# Search of crystals that contain indium for a set value of volume per atom

This section records a search among 11 crystals that contain indium for one with a volume per atom of 31.852 Å³, with a tolerance of 0.800 Å³. Candidates are calculated one after another with PET-OMAD-S using UPET. The search is guided by the mean atomic mass, known for all candidates and given below.

```json
[
  {"candidate": "Li2InSb (P4/mmm)", "mean atomic mass (u)": 62.62},
  {"candidate": "ScAl2Ga4InN8 (I-4m2)", "mean atomic mass (u)": 37.79},
  {"candidate": "Ga4In4Bi4SbAs3 (R3m)", "mean atomic mass (u)": 120.04},
  {"candidate": "Al3GaIn5Sb3As6 (P31m)", "mean atomic mass (u)": 85.53},
  {"candidate": "In6Sb4AsP (P3m1)", "mean atomic mass (u)": 106.82},
  {"candidate": "Ga2InN3 (Cmc2_1)", "mean atomic mass (u)": 49.38},
  {"candidate": "Ga2In4As3P3 (Cm)", "mean atomic mass (u)": 76.37},
  {"candidate": "ScAlGaInSe6 (R3)", "mean atomic mass (u)": 73.03},
  {"candidate": "MgIn2 (Cmmm)", "mean atomic mass (u)": 84.65},
  {"candidate": "Rb2InAgBr6 (Fm-3m)", "mean atomic mass (u)": 87.30},
  {"candidate": "CaAlInTe2S2 (C2)", "mean atomic mass (u)": 71.60}
]
```

Previous work on crystals that contain indium shows that a higher mean atomic mass usually goes with a larger volume per atom. Within crystals that contain indium, this serves as a guide when choosing which candidate to calculate.

First, Li2InSb is calculated, giving a volume per atom of 19.718 Å³. This is too low, so the next candidate has a higher mean atomic mass: In6Sb4AsP, with 106.82 u. It gives 31.905 Å³. The crystal sought has therefore been found, after two runs.